This section locates, by PBEsol calculations in VASP 6.6.1, the biaxial strain in the (001) plane for which the volume per atom of Zn2PdPt (Pmmm) equals 13.72 Å³ within 0.03 Å³. Calculations are available only at -2, -1, 0, +1 and +2 %.

The calculation at −2 %, the starting point, gives 13.57 Å³. The value so far is too low. Since stretching a crystal usually gives it more volume, the next run used 0 %, which gave 13.86 Å³. Drawing a straight line through the last two results gives about −1.0 % for the target. At −1 %, the nearest setting available, the result is 13.71 Å³. The result meets the target of 13.72 Å³ within the tolerance, ending the search after three runs.